Among 12 crystals of three elements, we look for one with a minimum direct gap of 1.37 eV within 0.02 eV, calculating the minimum direct gap with MS2 in GPAW for one candidate at a time.

Previous calculations already determine the volume per atom for every candidate, which the table summarises.

| candidate | volume per atom (Å³) |
|---|---|
| ZrRhAs (half-Heusler) | 18.479 |
| KNbO3 (R3m) | 12.950 |
| InAlSb2 (P3m1) | 31.678 |
| AlGeP (P3m1) | 21.370 |
| Ga2AsP (P-4m2) | 21.806 |
| NbRhGe (half-Heusler) | 17.277 |
| CdSnS2 (P-4m2) | 29.272 |
| HfPdGe (half-Heusler) | 18.599 |
| VCu3Te4 (P-43m) | 24.426 |
| VCu3Se4 (P-43m) | 21.233 |
| LuNiSb (half-Heusler) | 19.488 |
| HfGeO4 (P-4m2) | 10.462 |

For crystals of three elements, earlier results link a larger volume per atom to a mostly smaller minimum direct gap, and the search relies on this link.

For the first candidate, InAlSb2, the calculation yields 0.81 eV. The result is too low. A smaller volume per atom points to CdSnS2, with 29.272 Å³, and the calculation gives 1.02 eV. A straight line through the last two results crosses the target at a volume per atom near 25.262 Å³. We therefore calculate VCu3Te4, whose volume per atom of 24.426 Å³ is closest, and get 0.91 eV. Contrary to the rule of thumb, VCu3Te4 takes the result further from the target, which shows that the volume per atom is not all that counts. To bring the result up, we take a crystal with a smaller volume per atom, namely VCu3Se4 at 21.233 Å³. Its result is 1.38 eV. This crystal is the one the search looks for, so it ends here.